The objective was an ionisation energy of 5.50 eV, within 0.06 eV, from one of 13 films with (10-10) faces. Candidates were calculated one after another in VASP with HSE03. The structures were not relaxed in these runs. They had been relaxed earlier with PBEsol.

Previously calculated band gaps of the candidates are listed below.

```
candidate               crystal structure                    film  band gap (eV)
AlAs(10-10)                      wurtzite                  17.4 Å           2.03
SiC(10-10)                         P6_3mc        10.7 Å, H-capped           3.33
CuH(10-10)                       wurtzite                  12.2 Å           1.21
AlGaInAs3(10-10)                        –  7 Å, As at the surface           1.44
InAs(10-10)                      wurtzite                  14.9 Å           0.92
AlGaCu2O4(10-10)                    P-3m1                  12.6 Å           2.10
Pb3SeS2(10-10)                      P-3m1                  14.6 Å           1.11
Al2Ga2In2Sb3As3(10-10)                  –  7 Å, Sb at the surface           0.62
Al2Ga2In2As3P3(10-10)                   –   7 Å, P at the surface           1.76
AlF3(10-10)                          R-3c                   7.1 Å           8.00
CdTe(10-10)                      wurtzite                   7.9 Å           2.01
HgTe(10-10)                      wurtzite                  16.0 Å           0.62
MgO(10-10)                       wurtzite                  11.4 Å           4.09
```

For films with (10-10) faces, earlier results indicated that the ionisation energy was mostly higher where the band gap was larger. The search made use of this.

A first calculation for MgO(10-10) returned 6.38 eV.

To bring the value down, a smaller band gap was needed. SiC(10-10), at 3.33 eV, was calculated and returned 5.49 eV.

This crystal satisfied the criterion, and the search was closed.